I ran MACE-MPA-0 in MACE 0.3.16 to find the strain along [001] under uniaxial stress at which ScNbGe2O8 (I-4) reaches a volume per atom of 10.35 Å³. The tolerance was 0.01 Å³. Any run would have to use one of -1, 0, +1 and +2 %.

Starting at +1 %, I got 10.46 Å³.

The current value is too high. The relevant fact here is that stretching a crystal usually gives it more volume. Following it, the next setting is 0 %. That run gives 10.40 Å³.

Drawing a straight line through the last two points puts the target near -0.8 %. The nearest setting I can use is -1 %. It gives 10.35 Å³.

That is close enough to the target of 10.35 Å³, and I stopped there.